### Finding the strain along [1-100] under uniaxial stress at which SiC (P6_3mc) reaches a target uniaxial stress

Calculations with PBE in VASP 6.6.1 are used to find the strain along [1-100] under uniaxial stress at which the uniaxial stress of SiC (P6_3mc) equals 3.202 GPa to within 0.700 GPa. Only the settings -1.6, -0.8, +0.8 and +1.6 % were available for the runs.

At +1.6 %, the first run yields 7.164 GPa. It is known that more stretching needs more tensile stress. With the present value too high, the next run therefore uses −0.8 %, which yields −3.693 GPa.

Linear estimation from the last two runs gives about +0.72 %. Of the available settings, +0.8 % lies nearest, and it yields 3.621 GPa. Here the tolerance is met, and the search stops after three runs in total.

In the table below, the runs described above appear in the order in which they were carried out.

| strain (%) | uniaxial stress (GPa) |
|---|---|
| 1.6 | 7.164 |
| −0.8 | −3.693 |
| 0.8 | 3.621 |